Task: pick out, from 11 crystals that contain tin, one with a formation energy of -1.61 eV/atom (within 0.07 eV/atom). The formation energy comes from PBE runs in VASP 6.6.1, one crystal per run. The mean atomic mass is already known for every candidate. It is listed below.

| candidate | structure | mean atomic mass (u) |
|---|---|---|
| Si4GeSn3 | P-43m | 67.6 |
| Hf2GeSnO8 | Cmm2 | 56.4 |
| Cu4SiSnO8 | P2/m | 37.8 |
| CdSn4Te2S3 | R3m | 93.9 |
| Zn2SnTe3 | I4/mmm | 105.4 |
| TaSn2SbO6 | I4/m | 63.6 |
| SiSn3 | P3m1 | 96.1 |
| Sc3Co9Si2Sn3 | P-62m | 63.4 |
| CaSnS2 | R-3m | 55.7 |
| Zn4CdSnO6 | Cm | 49.1 |
| Si6SnPb | P-42m | 61.8 |

Among crystals that contain tin, a higher mean atomic mass mostly goes with a higher formation energy. We use this to choose the next candidate. First up is Zn2SnTe3, with a result of -0.17 eV/atom. Too high. The next candidate should have a lower mean atomic mass. We take TaSn2SbO6 (63.6 u), which gives -1.60 eV/atom. That matches -1.61 eV/atom. The search ends after two runs.